Using VASP and r2SCAN+D3(BJ), we sought the biaxial strain in the (0001) plane at which the density of Al8Te4Se3S (P3m1) comes to 3.824 g/cm³, with a tolerance of 0.010 g/cm³. The calculations are limited to -3.6, -2.4, -1.2 and 0 %.

At 0 %, the starting value is 3.756 g/cm³. With the value too low and given that stretching a crystal usually lowers its density, the search continues at −1.2 %: 3.822 g/cm³. The result is within tolerance, which ends the search after two runs.